To find the strain along [0001] under uniaxial stress that brings the transverse strain of ZrN (NiAs type) to -0.135 % (tolerance 0.020 %), we ran a series of r2SCAN calculations in VASP 6.6.1. Only the settings -1, -0.5, +0.5 and +1 % are accessible in the present set of runs.

Our initial setting of -1 % gives 0.254 %. At this stage the result was too high. It is known that a crystal that is stretched in one direction usually shrinks across it, so +0.5 % was chosen next, giving -0.125 %. This lies within the tolerance, and the search for -0.135 % ended after two runs.